### Picking a candidate from crystals that contain arsenic by effective hole mass

We are looking among 12 crystals that contain arsenic for one with an effective hole mass of 0.145 mₑ, give or take 0.020 mₑ. Candidates are calculated one by one with PBEsol in FLEUR. The crystal structures had been relaxed beforehand with r2SCAN. From earlier calculations, the candidates have the following values of minimum direct gap:

| candidate | minimum direct gap (eV) |
|---|---|
| BAs (zinc blende) | 3.2 |
| Al2InAsP2 (P3m1) | 1.6 |
| KSnAs (P6_3mc) | 0.5 |
| TiRhAs (half-Heusler) | 1.6 |
| Al2SbAs (P-4m2) | 0.6 |
| AlGa2As2P (P3m1) | 1.0 |
| SrCa2As2 (P-3m1) | 1.7 |
| AlInAsP (P3m1) | 0.7 |
| AlGaSbAs (R3m) | 0.3 |
| NaLi2As (Heusler) | 1.6 |
| Al3AsP2 (P3m1) | 2.4 |
| Li2ScAsS4 (C2/m) | 1.8 |

The choice is guided by earlier results for crystals that contain arsenic, where a larger minimum direct gap usually came with a larger effective hole mass.

We start with NaLi2As. Its effective hole mass is 0.272 mₑ. Too high. Next is AlGa2As2P, whose minimum direct gap is smaller at 1.0 eV, and it gives 0.143 mₑ. This crystal fits the requirement, which wraps up the search after two runs.